Which of 9 crystals that contain molybdenum has a minimum direct gap of 1.47 eV within 0.10 eV? Candidates are calculated one after the other with r2SCAN in Quantum ESPRESSO. All calculations used geometries relaxed beforehand with PBEsol. The table below gives the mean atomic mass for each candidate.

```
candidate  structure  mean atomic mass (u)
Mg2CrMoO8       Amm2                 27.05
MoN2        P6_3/mmc                 41.32
HfAg2MoO6        R-3                 58.62
WMoO6           Amm2                 46.97
WMoO6          Fm-3m                 46.97
MgMoN2      P6_3/mmc                 37.07
WMoO6           P4mm                 46.97
Li2HfMoO6         R3                 38.43
MoSi2         P6_222                 50.71
```

For crystals that contain molybdenum, earlier results indicate that a higher mean atomic mass mostly goes with a smaller minimum direct gap. The next candidate is chosen on this basis.

First run: WMoO6 (P4mm), with a minimum direct gap of 0.38 eV. Below target. Next is MgMoN2, with a lower mean atomic mass (37.07 u). Result: 1.82 eV. Fitting a straight line to the last two points, the target corresponds to a mean atomic mass near 39.48 u. Li2HfMoO6, at 38.43 u, is the nearest candidate left and yields 2.94 eV. Li2HfMoO6 moved the result away from the target. The mean atomic mass is evidently an incomplete guide, and the search continues. Since the value is above the target, MoN2 is chosen next for its higher mean atomic mass of 41.32 u. It yields 1.41 eV. The crystal therefore matches the target, and no further candidates are needed.